Finding the pressure at which AlB2PN2 (P-6m2) has the wanted density

The question for AlB2PN2 (P-6m2) is at which pressure its density reaches 2.51 g/cm³, within 0.01 g/cm³. We answer it with LDA calculations in CP2K 2026.2. We can run the calculation at 0, 1, 2 and 3 GPa, but not at settings between these values.

The first run, at 0 GPa, gives 2.36 g/cm³.

Our current value was too low. Physics helps here: pressure raises the density. That fixes the side of the next setting, 2 GPa, and the run there gave 2.50 g/cm³. This result is inside the tolerance, so the search is complete.